# Finding the biaxial strain in the (100) plane that gives Zr2TeN (Pmm2) the wanted volume per atom

The task is to find out at which biaxial strain in the (100) plane the volume per atom of Zr2TeN (Pmm2) equals 19.14 Å³, within 0.09 Å³, using calculations with PBE in SIESTA. The available settings are -3, -1.5, 0, +1.5 and +3 %, and runs can only be done at these values.

The first run, at -1.5 %, gives 18.25 Å³. The current result is too low. We can use what we know, namely that stretching a crystal usually gives it more volume, to pick 0 % as the next setting. It gives 18.70 Å³. With a straight line through the two latest results, we expect the target near +1.5 %. The nearest setting we have is +1.5 %, and there we get 19.18 Å³. We have hit the target of 19.14 Å³ closely enough, so no more runs are needed. In total the search took three runs.